**Choosing the biaxial strain in the (001) plane at which GaAlP2 (P-4m2) attains a required strain normal to the plane**

We want the biaxial strain in the (001) plane at which GaAlP2 (P-4m2) has a strain normal to the plane of -0.6 %, within 0.1 %. To find it, runs are made with SevenNet-l3i5 in SevenNet 0.13.0. The choice of settings is limited to -1, -0.5, +0.5 and +1 %, and no further values can be calculated.

At -0.5 %, the starting point, the result is 0.6 %.

As things stand the result is too high. We know that a crystal that is stretched in a plane usually gets thinner across it, and this points towards +0.5 %. That setting gives -0.5 %.

The value lies inside the tolerance, so the search finishes with two runs.